# Finding the right thickness of a hydrogen-capped film with (110) faces for a chosen minimum direct gap in SiSn (zinc blende)

We look for the thickness of a hydrogen-capped film with (110) faces that gives SiSn (zinc blende) a minimum direct gap of 1.300 eV, within 0.040 eV. Each run is an RPBE calculation in GPAW 26.7.0. The atom positions and cell shapes come from an earlier relaxation with PBE. Runs were possible at a fixed set of settings only. These were 4.3, 6.4, 8.6 and 10.7 Å.

We start at 4.3 Å. The result is 2.147 eV. With 6.4 Å, the value is 1.642 eV. This setting comes next because the first run, at one end of the range, gave a value that was too high. Only one side was left to try. That step went the right way but not far enough. So we go on to 8.6 Å. It gives 1.403 eV. We keep going the same way, to 10.7 Å. That gives 1.274 eV. The value is within the tolerance. No further runs are needed.